# Density of YAl2Ga2InP6 (Cm) and the biaxial strain in the (010) plane required for a given value

This entry determines, by calculations with MACE-MPA-0 in MACE 0.3.16, the biaxial strain in the (010) plane that brings the density of YAl2Ga2InP6 (Cm) to 3.575 g/cm³ within 0.004 g/cm³. Calculations are available at the following settings only: -2.4, -1.6, -0.8 and 0 %.

At 0 %, the starting point, the result is 3.486 g/cm³. The last value was too low, and stretching a crystal usually lowers its density. Accordingly, -0.8 % is tried next and yields 3.516 g/cm³. From the last two runs, a linear estimate puts the target at about -2.37 %. At -2.4 %, the nearest setting to this, the result is 3.574 g/cm³. That result lies within the tolerance, and the search is complete.